Search over pressure for a target volume per atom in Nb5MoB3C3 (P3m1)

Using VASP with r2SCAN, we look for the pressure at which the volume per atom of Nb5MoB3C3 (P3m1) comes to 11.27 Å³, to within 0.02 Å³. Sampling is restricted to 0, 2.5, 5 and 7.5 GPa, with nothing in between.

At 2.5 GPa, the first run gives 11.46 Å³. The value so far is too high. Since pressure lowers the volume per atom, the next run moves to 7.5 GPa, which gives 11.27 Å³. The target of 11.27 Å³ is met within the tolerance, and the search is complete after two runs.